Looking through crystals that contain oxygen for a given refractive index

Which of 15 crystals that contain oxygen has a refractive index of 2.30, within 0.02? We calculate the refractive index for one candidate at a time with r2SCAN in the unnamed plane-wave code.

The table below gives the band gap for each candidate, as obtained in earlier calculations.

```
candidate          structure  band gap (eV)
Na2TaNbO6                R-3          2.816
La2MgTiO6                R-3          3.698
CaGeO3                   R-3          4.705
LuScAs2O8              I-4m2          4.666
MgAs2O6                 C2/m          3.266
PbSb2O6                P-31m          2.612
AlCuO2                  R-3m          2.245
SnPbO3      cubic perovskite          2.218
SnSiO4                    P2          2.902
SrO2                  I4/mmm          3.483
SrSb2O6                P-31m          3.728
Zn2AlAgS3O                Cm          1.589
Ba4CaO5                 I4/m          2.572
Ba2ZrO4               I4/mmm          3.618
BaSnP2O8                C2/m          4.800
```

Previous results for crystals that contain oxygen point to a simple trend, in which those with a larger band gap mostly have a lower refractive index. The choice of candidates follows this trend. Starting with SnSiO4, we get 1.73. The result is below the target, so we pick a crystal with a smaller band gap. SnPbO3, at 2.218 eV, gives 2.37. Going by a linear estimate through the last two results, the target lies at a band gap near 2.293 eV. Among the remaining crystals, AlCuO2 is closest with 2.245 eV, and it gives 2.29. With this result inside the tolerance, the search has found its crystal after three runs.